For BaFe2AsP (I4mm), the biaxial strain in the (110) plane giving a mean nearest-neighbour distance of 2.4402 Å (within 0.0020 Å) is determined by a series of PBEsol runs in VASP. Calculations are available for -3, -1.5, 0, +1.5 and +3 % only.

The search is started at 0 %, which gives 2.4277 Å. It is known that stretching a crystal usually moves its atoms apart. As the current value is too low, +3 % is run next and gives 2.4412 Å. This is within the tolerance, and the search is ended.